Identification of a crystal with a specified Debye temperature among crystals of four elements

The search concerns which of 11 crystals of four elements has a Debye temperature of 689.8 K to within 20.0 K. Candidates are evaluated one by one using PET-OMat-S in UPET. For each candidate, the mean nearest-neighbour distance obtained in earlier calculations is summarised in the table below.

| candidate | mean nearest-neighbour distance (Å) |
|---|---|
| Mg3Hg3SeS5 (P3m1) | 2.5243 |
| ZrHfRuN3 (P3m1) | 2.2020 |
| Li2CrCoO4 (C2/m) | 1.9819 |
| Na4Li8Hg3Pb (Pm-3m) | 2.9951 |
| BaSrMn2O6 (Fm-3m) | 2.1389 |
| AlBAsN (P3m1) | 1.8104 |
| ScAlBi2O6 (R3) | 2.0362 |
| In4B4Sb5As3 (Pmm2) | 2.3911 |
| NbCrAlC (P-6m2) | 2.2413 |
| Na2CoRuO4 (C2/m) | 2.1197 |
| Al2In3Bi2As3 (R3m) | 2.6535 |

Among crystals of four elements, a lower Debye temperature has mostly been found together with a larger mean nearest-neighbour distance in earlier work. The selection is guided accordingly.

For Al2In3Bi2As3, chosen as the starting candidate, the Debye temperature is found to be 204.3 K. The result lies below the target, and the next candidate is therefore AlBAsN, whose mean nearest-neighbour distance is smaller at 1.8104 Å. A value of 677.5 K is obtained. This result is within the tolerance, so this crystal was identified as the one sought.